A search over crystals of space group R3m that contain phosphorus for a given density

Which of the 12 crystals of space group R3m that contain phosphorus reaches a density of 3.7 g/cm³, within 0.1 g/cm³? The candidates are calculated in turn with r2SCAN, using VASP.

For all candidates, the mean atomic mass is known in advance:

```
candidate,mean atomic mass (u)
In7Sb2P5,85.9
In5As4P,90.5
GaIn4AsP4,72.8
Y2HgP2Br2,85.7
SbP,76.4
Al2GaIn2P5,50.8
In5Sb4P,109.2
Y2CdP2Br2,73.1
GaBP2,35.6
AlGa4P3N2,42.7
Y2ZnP2Br2,66.4
AlGa3Sb3P,79.1
```

In earlier results for crystals of space group R3m that contain phosphorus, the mean atomic mass and the density mostly rise together: a higher mean atomic mass goes with a higher density. This is used to select the next candidate. We begin with Y2CdP2Br2, which gives 4.1 g/cm³. Since the value lies above the target, Y2ZnP2Br2 follows, with its lower mean atomic mass of 66.4 u. It yields 4.0 g/cm³. According to a straight line through the last two points, the target lies at a mean atomic mass of about 46.3 u. The remaining candidate closest to this is AlGa4P3N2 (42.7 u), giving 4.3 g/cm³. The result for AlGa4P3N2 moved away from the target, against the rule of thumb, so the mean atomic mass is not all that counts. The search continues. Since the value lies above the target, GaBP2 follows, with its lower mean atomic mass of 35.6 u. It yields 3.7 g/cm³. With this value the target of 3.7 g/cm³ is met within the tolerance, and this crystal is taken as the one sought.